We are given 10 crystals of space group P3m1 and wish to find one whose band gap lies within 0.080 eV of 1.412 eV. The band gap is computed for a single candidate at a time, with MS2 in GPAW 26.7.0. Before these calculations were made, each structure was relaxed using PBEsol.

We start from the following table, which gives the known mean atomic mass of each candidate.

| candidate | mean atomic mass (u) |
|---|---|
| GaAlAs2 | 62 |
| WMoC | 97 |
| Si2Ge2SnC | 55 |
| AlGaInAs3 | 73 |
| ScAlN2 | 25 |
| Zn5CdS6 | 53 |
| Cu2Ag2Au3Sn2 | 130 |
| MgZn8CdO10 | 41 |
| In2BAs3 | 78 |
| Al2BP3 | 26 |

In earlier results for crystals of space group P3m1, those with a higher mean atomic mass have mostly had a smaller band gap, so we choose candidates with this in mind. Take MgZn8CdO10 first. Its calculated band gap is 0.316 eV. That is too low, so we turn to a crystal with a lower mean atomic mass: ScAlN2, whose mean atomic mass is 25 u. It gives 3.488 eV. The straight line through the last pair of results reaches the target at a mean atomic mass of about 35 u. We therefore take Al2BP3, whose mean atomic mass is 26 u, and find 1.377 eV. So this is the crystal we were seeking, and no further candidates need be examined.